The aim is to find the biaxial strain in the (001) plane that gives In4TeSe2S (Fmm2) a minimum direct gap of 0.252 eV, to within 0.010 eV. Runs with LAK in VASP 6.6.1 settle the question. The crystal structures were relaxed with r2SCAN before these calculations. Runs are available only at the following settings: -3, -2, -1 and 0 %.

At 0 %, the starting point, the result is 0.398 eV.

A first run at the edge of the range gave too high a value. There is nothing further out to try, so the search moves inward to -1 %, which yields 0.323 eV.

A linear estimate based on the last two runs suggests -1.9 %. Since -2 % is the nearest setting available, that is where the next run goes. It gives 0.254 eV.

This result is close enough to the target of 0.252 eV, and the search stops after three runs.